Pressure needed for a chosen lattice parameter a in RbCl (rock salt)

The lattice parameter a of RbCl (rock salt) should come to 6.53 Å, give or take 0.01 Å. We vary the pressure and compute the lattice parameter a with PBE in CP2K. The available settings are 0, 0.5, 1 and 1.5 GPa. No other settings can be run.

Starting at 0 GPa yields 6.71 Å. So far the result is too high. We know that pressure usually shortens the lattice parameters. This points to 0.5 GPa, which gives 6.64 Å.

A straight line through the last two points gives about 1.29 GPa. The nearest available setting is 1.5 GPa. It yields 6.53 Å. The value is close enough. The search ends after three runs.